Which of 8 crystals that contain lanthanum has an elastic constant C33 of 300 GPa, within 10 GPa? The elastic constant C33 is calculated with MACE-MPA-0+D3(BJ) in MACE 0.3.16, one candidate at a time.

For each candidate, the mean nearest-neighbour distance from earlier calculations is as follows.

```
candidate     structure  mean nearest-neighbour distance (Å)
LaTaPb2O6           R-3                                2.166
NaLaTe2            R-3m                                3.207
La2LuYO6           P3m1                                2.298
La2TiBiO6            R3                                2.111
LaYGeI2             R3m                                3.062
NaLaTi2O6        P4/mmm                                2.087
La2Ag2Ge3O10     I4/mmm                                2.002
LaNbSi2O8         I-4m2                                1.752
```

Guide for crystals that contain lanthanum, from earlier results: a larger mean nearest-neighbour distance mostly comes with a lower elastic constant C33.

La2LuYO6 is run first and yields 157 GPa.

The result falls short, so the search moves to a smaller mean nearest-neighbour distance: LaNbSi2O8 (1.752 Å) yields 422 GPa.

A linear estimate gives a mean nearest-neighbour distance of about 2.003 Å. The closest remaining candidate is La2Ag2Ge3O10, at 2.002 Å, with 170 GPa.

After three runs, the search stops without a result. The results so far and the rule behind the search put the mean nearest-neighbour distance of the wanted crystal between 1.752 Å and 2.002 Å. No untried candidate lies in that range. The closest result was LaNbSi2O8, with 422 GPa.